## Which of the crystals of three elements has the band gap we want

Which of 12 crystals of three elements has a band gap of 0.648 eV, to within 0.040 eV? To find out, the band gap is calculated for one candidate at a time with r2SCAN+D4 in VASP. The crystal structures had already been relaxed with r2SCAN+D3(BJ) before these calculations were made.

Each candidate comes with a known mean atomic mass, listed here:

\begin{tabular}{lr}
\hline
candidate & mean atomic mass (u) \\
\hline
Bi4Te3Se3 (R3m) & 145.56 \\
In4Se3S3 (P2/m) & 79.24 \\
Sb2Te2Se (R3m) & 115.54 \\
InSbSe3 (R3m) & 94.70 \\
BiSbTe3 (R3m) & 142.71 \\
In4Se3S (P1) & 91.03 \\
LiHO (P4/nmm) & 7.98 \\
Bi4Te3S3 (R3m) & 131.49 \\
Al6Se5S (Cm) & 49.07 \\
GaInSe2 (P3m1) & 85.62 \\
Bi4Te3O3 (R3m) & 126.67 \\
SiTeS (Ima2) & 62.58 \\
\hline
\end{tabular}

Earlier results for crystals of three elements show that those with a higher mean atomic mass mostly have a smaller band gap, which helps to guide the choice.

Beginning with LiHO, we obtain a band gap of 5.030 eV. That is too high, so the next candidate should have a higher mean atomic mass: Bi4Te3Se3, with 145.56 u. It gives 0.457 eV. A straight line through the last two results puts the target at a mean atomic mass of about 139.81 u. The nearest of the remaining candidates is BiSbTe3, at 142.71 u, and it gives 0.487 eV. Since the value is below the target, a crystal with a lower mean atomic mass comes next. Bi4Te3S3, whose mean atomic mass is 131.49 u, yields 0.550 eV. Joining the last two results with a straight line gives a mean atomic mass of about 114.04 u for the target, and among the remaining crystals Sb2Te2Se (115.54 u) lies nearest. Its result is 0.434 eV. Sb2Te2Se goes the wrong way, which shows that the mean atomic mass alone does not decide the outcome. The search continues. To bring the value up, the next choice has a lower mean atomic mass: InSbSe3, at 94.70 u, giving 0.674 eV. This crystal is the one the search set out to find.